We look for a crystal among 9 crystals of space group Pnma whose maximum zone-centre phonon frequency without LO shift is 187.5 cm⁻¹, within 10.0 cm⁻¹. The maximum zone-centre phonon frequency without LO shift is calculated with HSE06, using the unnamed code, for one candidate after the other.

From earlier calculations, the candidates have the following values of volume per atom.

| candidate | volume per atom (Å³) |
|---|---|
| CsBaBr3 | 42.612 |
| LaLuSe3 | 27.593 |
| LaLuS3 | 24.431 |
| SnS | 25.332 |
| TiSi | 14.559 |
| CsSrBr3 | 40.418 |
| Sc2Se3 | 21.081 |
| LaLuO3 | 14.671 |
| CsSnBr3 | 38.500 |

Earlier results for crystals of space group Pnma show that those with a larger volume per atom mostly have a lower maximum zone-centre phonon frequency without LO shift. We use this to guide the choice of the next candidate.

The search starts with LaLuS3, which gives 347.6 cm⁻¹. The value lies above the target. We therefore choose a crystal with a larger volume per atom, namely CsSnBr3 (38.500 Å³), which gives 181.9 cm⁻¹. This result meets the tolerance, so this crystal is the one we wanted.